### Adjusting strain along [11-20] under uniaxial stress to reach a set volume per atom for Mg2IBr3 (P3m1)

The aim is to find the strain along [11-20] under uniaxial stress at which the volume per atom of Mg2IBr3 (P3m1) comes to 28.40 Å³, within 0.03 Å³, using PBE+D3(BJ) calculations in Quantum ESPRESSO. The accessible settings are limited to -1.5, 0, +1.5 and +3 %, and no intermediate values can be run.

The search starts at 0 %, which gives 28.19 Å³.
Because stretching a crystal usually gives it more volume, a value that is too low indicates which side to search next. The choice is +3 %, giving 28.61 Å³.
From a linear estimate through the last two runs, the target lies near +1.5 %. The run at +1.5 %, the closest available, gives 28.40 Å³.
Here the result falls within the tolerance, which concludes the search.